This search asks which biaxial strain in its plane gives SnPHS3 (single layer) a film height of 5.367 Å, to within 0.007 Å. Each step is an LDA calculation in SIESTA. Each candidate setting must come from this list: 0, +0.8, +1.6 and +2.4 %.

A first calculation at 0 % yields 5.455 Å. The search starts at an extreme setting, and the value there is too high. That leaves only one direction to go. Setting +0.8 % comes next and yields 5.431 Å. Drawing a straight line through the two latest points puts the target near +2.93 %. At +2.4 %, the nearest setting we can use, the value is 5.307 Å. A linear estimate places the target around +1.63 %. We take the nearest setting, +1.6 %, and obtain 5.368 Å. That is within the tolerance, so the search stops here.